The search covers 10 films that contain gallium. Its aim is an electron affinity of 4.019 eV, within 0.030 eV. Each step is one calculation with r2SCAN in VASP 6.6.1. Earlier calculations give the band gap of each candidate. The table lists these values.

```
candidate	crystal structure	film	band gap (eV)
Ga3In2As5(010)	Cm	6.2 Å	0.6
GaInAs2(100)	Pmn2_1	8.3 Å	1.6
GaAgO2(11-20)	R-3m	9.0 Å	1.1
Al2GaN3(11-20)	P-3m1	8.7 Å	0.9
Ga4CdSb4S(11-20)	R3m	8.6 Å	1.1
Al3Ga2P5(010)	Cm	7.7 Å	1.7
Al4GaSb5(100)	Imm2	4.3 Å	1.7
Al2Ga3Sb4As(100)	Imm2	4.3 Å	1.1
Al2GaSb2As(010)	Imm2	12.7 Å	0.7
GaAlN2(11-20)	P3m1	7.9 Å	2.5
```

The choice of candidate follows a rule for films that contain gallium. In earlier results, a larger band gap mostly came with a smaller electron affinity.

The search starts with Ga4CdSb4S(11-20). The result is 3.870 eV.

The result falls short. Next comes Al2GaN3(11-20), with a smaller band gap of 0.9 eV. The calculation gives 3.957 eV.

The linear estimate from the last two results is a band gap of roughly 0.8 eV. Al2GaSb2As(010), with 0.7 eV, is the closest of those left, and its result is 4.271 eV.

No match was found. For the wanted crystal, the band gap should lie between 0.7 eV and 0.9 eV. This follows from the results so far and from the rule that guided the search. No candidate left untried falls between these values. The result nearest to this range was that of Al2GaN3(11-20), at 3.957 eV.